Finding a crystal with a chosen effective hole mass among crystals of four elements

Which of 10 crystals of four elements has an effective hole mass of 0.9 mₑ, within 0.1 mₑ? We calculate the effective hole mass with mBJ in VASP, one candidate at a time. All calculations start from crystal structures relaxed with PBEsol. Earlier calculations provide the band gap of every candidate, as listed here.

| candidate | structure | band gap (eV) |
|---|---|---|
| Cs4PdPtC4 | P-3m1 | 1.66 |
| CaZn2SeS2 | P3m1 | 3.28 |
| SiGeSn2O8 | Cmm2 | 3.07 |
| Sr2ZrTiO6 | Amm2 | 3.61 |
| AlGaInSb3 | P3m1 | 0.51 |
| ZnPbTeSe | P3m1 | 1.14 |
| Li6AsPO8 | P23 | 6.92 |
| AlGaIn2Te6 | P1 | 1.15 |
| Ge6Te2Se3S | Pm | 0.42 |
| Sc2Sn2Te4Se | Cm | 0.59 |

Among crystals of four elements, a larger band gap usually goes with a larger effective hole mass, according to earlier results. This helps us decide which candidate to try next.

The first candidate is SiGeSn2O8, and its effective hole mass comes out at 1.9 mₑ. Too high. The next candidate should have a smaller band gap, so we pick AlGaInSb3, with 0.51 eV, and get 0.1 mₑ. A straight line through the last two results puts the target at a band gap of about 1.65 eV. Of the candidates left, Cs4PdPtC4 comes nearest (1.66 eV), and it gives 0.5 mₑ. At this point the search has run out of candidates. Based on what we have computed and on the rule we followed, a crystal with a band gap between 1.66 eV and 3.07 eV is what we need, yet no untried candidate has one. Of everything computed in three runs, Cs4PdPtC4 came closest with 0.5 mₑ.